Question: at what share of Ge replaced by C is the volume per atom of Si4Ge3Sn (P3m1) equal to 23.9 Å³, within 0.5 Å³? Method: GFN1-xTB calculations with tblite. The choice is limited to 0, 33.3, 83.3 and 100 %, the only settings at which runs can be made.

We start at 83.3 % and get 14.7 Å³. We are too low, and a single run says nothing about the direction. So we also run at 0 %, which gives 24.0 Å³.

That is close enough to 23.9 Å³, so we stop. For exactly 23.9 Å³, interpolation between the runs gives about 0.9 %.